Finding the share of Si replaced by Sn that gives Si3Ge3N8 (C2) a chosen lattice parameter b

The aim is to find the share of Si replaced by Sn at which the lattice parameter b of Si3Ge3N8 (C2) reaches 7.1908 Å, within 0.0300 Å. Calculations with PBEsol in GPAW 26.7.0 answer this. Runs could be carried out at 0, 33.3, 66.7 and 100 % and at no other setting.

The first run, at 0 %, gives 6.6635 Å. The first run was made at an extreme setting. Its result was too low. This left only the settings on one side as candidates. The next choice was 33.3 %, which gave 6.8903 Å. A straight line through the last two runs reaches the target at about 77 %. The nearest available setting is 66.7 %, which gives 6.9207 Å. The direction was correct, but the step was too short. At 100 %, the result is 7.1830 Å. With this result, the target of 7.1908 Å is met within the tolerance. The search is complete.